This part looks for the biaxial strain in the (001) plane that gives SnO2 (rutile) a minimum optical phonon frequency of 104.7 cm⁻¹, within 1.0 cm⁻¹. All runs use MACE-MPA-0 in MACE. The workflow supports runs at -1.6, -0.8, 0, +0.8 and +1.6 % and at no other settings.

To begin with, we calculate at 0 % and get 112.5 cm⁻¹.
Too high so far. Since one run gives no direction, we add a run at +1.6 % and get 125.1 cm⁻¹.
A straight line through the last two runs reaches the target at about -0.99 %. The nearest available setting is -0.8 %, which gives 104.6 cm⁻¹.
That is inside the tolerance for a target of 104.7 cm⁻¹, so we stop after three runs.